Finding the strain along [1-100] under uniaxial stress that gives MgZn2Cd3S6 (P3m1) a chosen volume per atom

We want to know at which strain along [1-100] under uniaxial stress the volume per atom of MgZn2Cd3S6 (P3m1) comes to 23.587 Å³, allowing a deviation of 0.010 Å³. Calculations with PBE in GPAW 26.7.0 give the answer. You may choose only among -1.5, -0.75, 0, +0.75 and +1.5 %, since no other settings can be run.

The first run, at 0 %, gives 23.452 Å³.

We know that stretching a crystal usually gives it more volume. With the current value too low, this points to +0.75 % as the next setting, which gives 23.518 Å³.

From the last two runs, a linear estimate gives about +1.53 %. The run at +1.5 %, the nearest setting available, yields 23.581 Å³.

With this result close enough to 23.587 Å³, the search ends after three runs.